This search determines the share of As replaced by P that gives ScAs (rock salt) a density of 5.0 g/cm³ within 0.1 g/cm³. Each run is a PET-OMAD-S calculation in UPET. No runs can be made at settings other than 0, 25, 50, 75 and 100 %.

The initial run is at 25 %. It gives 4.7 g/cm³.

A second run at 0 % is needed to establish the direction, since the first value is too low. It gives 5.0 g/cm³. With this result the target of 5.0 g/cm³ is met within the tolerance, after two runs in total.